We want the biaxial strain in the (010) plane at which the mean nearest-neighbour distance of W3MoSe8 (Pmm2) reaches 2.525 Å, within 0.001 Å, and we find it with CHGNet 0.3.0+D3(BJ) calculations in the chgnet package. The settings we can actually compute are -2, -1, 0, +1 and +2 %, and that is the full list.

At 0 %, our first calculation gives 2.537 Å. Right now we are too high. Here the physics helps: stretching a crystal usually moves its atoms apart. That points us to −1 %, which gives 2.530 Å. Fitting a straight line to the last two results, we land at roughly −1.7 %. The closest setting is −2 %, and there we get 2.525 Å. We are within the tolerance now, so we can stop. In total it takes three runs.

Here are all the runs we just went through, in the order we made them.

```
strain (%)  mean nearest-neighbour distance (Å)
0                                         2.537
−1                                        2.530
−2                                        2.525
```